# Finding the biaxial strain in the (0001) plane that gives Ga4Se3S (P3m1) the volume per atom we want

Our goal here is a volume per atom of 23.47 Å³ for Ga4Se3S (P3m1), within 0.08 Å³. We vary the biaxial strain in the (0001) plane and calculate each setting with SevenNet-0+D3(BJ) in SevenNet. The runs are limited to -2, -1, 0, +1 and +2 %, and nothing in between.

We begin with 0 %, which gives 23.86 Å³. Right now we are too high. Here the physics helps: stretching a crystal usually gives it more volume. That points us to −2 %, which gives 23.10 Å³. A straight line through our last two results says about −1.0 %. We pick −1 %, the setting nearest to it, and get 23.48 Å³. Close enough: the result sits within the tolerance, so the search ends here.

The table below lists every run from above, in the order we ran them.

<table>
<tr><th>strain (%)</th><th>volume per atom (Å³)</th></tr>
<tr><td>0</td><td>23.86</td></tr>
<tr><td>−2</td><td>23.10</td></tr>
<tr><td>−1</td><td>23.48</td></tr>
</table>